Adjusting shear strain between [11-20] and [1-100] to reach a target band gap in BN (wurtzite)

For BN (wurtzite), the shear strain between [11-20] and [1-100] is sought at which the band gap equals 5.204 eV to within 0.004 eV. The calculations employ TPSS and were run in Quantum ESPRESSO 7.5. The structures used here were relaxed beforehand with HSE06. The available settings are limited to 0, +0.75, +1.5 and +2.25 %, and calculations at intermediate values are not possible.

The initial run was made at +0.75 % and produced 5.263 eV.

As the value is too high and the direction of the dependence is not yet known, a second run followed at +2.25 %, with the result 5.203 eV.

This value agrees with the target of 5.204 eV within the tolerance, and the search ends here.